# Searching crystals of space group P4/mmm that contain germanium for a given maximum zone-centre phonon frequency without LO shift

Among 10 crystals of space group P4/mmm that contain germanium, one is wanted with a maximum zone-centre phonon frequency without LO shift of 330 cm⁻¹, give or take 20 cm⁻¹. The maximum zone-centre phonon frequency without LO shift comes from PBEsol calculations in the unnamed plane-wave code, run for one candidate at a time.

The table below lists the mean nearest-neighbour distance of each candidate, taken from earlier calculations.

| candidate | mean nearest-neighbour distance (Å) |
|---|---|
| Pt5Si3Ge2 | 2.60 |
| WMoSi2Ge2 | 2.62 |
| Ba2ZrGeO6 | 2.13 |
| CaGe3Se2S2 | 2.77 |
| BaGe2PbO6 | 2.09 |
| HfGe2SnO6 | 2.17 |
| NbMoGe4 | 2.71 |
| Pd4SiGe | 2.46 |
| Ti2GeSnO6 | 2.08 |
| Pt2SiGe | 2.68 |

Earlier results for crystals of space group P4/mmm that contain germanium show that those with a larger mean nearest-neighbour distance mostly have a lower maximum zone-centre phonon frequency without LO shift, which helps guide the choice.

The first candidate is WMoSi2Ge2, and its maximum zone-centre phonon frequency without LO shift comes out as 421 cm⁻¹. That is above the target. Next comes NbMoGe4, with a larger mean nearest-neighbour distance of 2.71 Å, and it gives 252 cm⁻¹. A linear estimate from the last two results points to a mean nearest-neighbour distance of about 2.67 Å. Pt2SiGe, at 2.68 Å, is the nearest of those left, and its result is 321 cm⁻¹. That is close enough to 330 cm⁻¹, which makes this the crystal the search was after.